Calculations with r2SCAN in GPAW were made one candidate at a time to find which of 11 crystals that contain sulfur had an effective hole mass of 0.44 mₑ, with a tolerance of 0.03 mₑ. The crystal structures had been relaxed beforehand with PBE.

For each candidate, the band gap was available from previous calculations, as the table shows.

```
candidate      structure  band gap (eV)
Ge4Se5S3              C2          2.121
GaCuS2             I-42d          1.035
KLuS2               R-3m          2.763
ZrSO        half-Heusler          1.525
ZnGa4HgS8             C2          2.065
In2Cu2Te3S            C2          0.296
CeSO        half-Heusler          1.267
Mg3Se2S             P3m1          3.264
Ba3ZnP2S          P4/mmm          0.565
Al2SeS            Pmn2_1          2.063
Mg2ZnCdS4           P4mm          1.068
```

Among crystals that contain sulfur, a larger band gap had mostly gone with a larger effective hole mass in earlier results. The choice of candidates followed this trend.

1. For KLuS2, the first candidate, the effective hole mass was 0.54 mₑ.
2. Since the result was too high, the search moved to Ge4Se5S3, a crystal with a smaller band gap of 2.121 eV. Its value was 1.66 mₑ.
3. Against expectation, the result for Ge4Se5S3 lay further from the target, showing that the band gap was not all that counted. Further candidates followed. As the value was above the target, In2Cu2Te3S was calculated next, having a smaller band gap, 0.296 eV. It gave 0.34 mₑ.
4. By a linear estimate through the last two results, the target lay at a band gap of about 0.434 eV. Of those not yet calculated, Ba3ZnP2S, at 0.565 eV, came closest. It gave 0.39 mₑ.
5. A straight line through the last two results put the target at a band gap of about 0.834 eV. Of the candidates left, GaCuS2 came nearest, at 1.035 eV, and it gave 0.43 mₑ.

This crystal was therefore the one sought, and the search ended after five runs.